## Searching crystals that contain gallium for a target mean nearest-neighbour distance

The goal is a mean nearest-neighbour distance of 2.611 Å, within 0.030 Å, among 14 crystals that contain gallium. We calculate candidates one by one with revPBE in GPAW 26.7.0. For each candidate we already know the mean atomic mass, as listed below.

\begin{tabular}{lr}
\hline
candidate & mean atomic mass (u) \\
\hline
Al3GaSb3As (R3m) & 73.86 \\
GaAlN2 (P3m1) & 31.18 \\
GaBAs2 (P-4m2) & 57.59 \\
Al5Ga3As7P (Cm) & 56.22 \\
ScAl2GaO6 (R3) & 26.46 \\
Ga2Pt (antifluorite) & 111.51 \\
AlGaO3 (R32) & 28.94 \\
GaNi2 (P6\_3/mmc) & 62.37 \\
GaN (zinc blende) & 41.87 \\
AlGaInN3 (Imm2) & 42.26 \\
ScGaAu (P6\_3mc) & 103.88 \\
YAlGaN3 (Imm2) & 37.94 \\
ScAl2GaN4 (P3m1) & 28.08 \\
ScAlGaN3 (I4mm) & 30.61 \\
\hline
\end{tabular}

The choice of candidates follows earlier results for crystals that contain gallium, in which those with a higher mean atomic mass mostly show a larger mean nearest-neighbour distance.

We start with GaBAs2, which gives 2.252 Å. The result is too low. Next comes ScGaAu, whose mean atomic mass is higher at 103.88 u, and it yields 2.727 Å. The result is too high. Next comes Al3GaSb3As, whose mean atomic mass is lower at 73.86 u, and it yields 2.610 Å. So this crystal is the one we look for, found after three runs.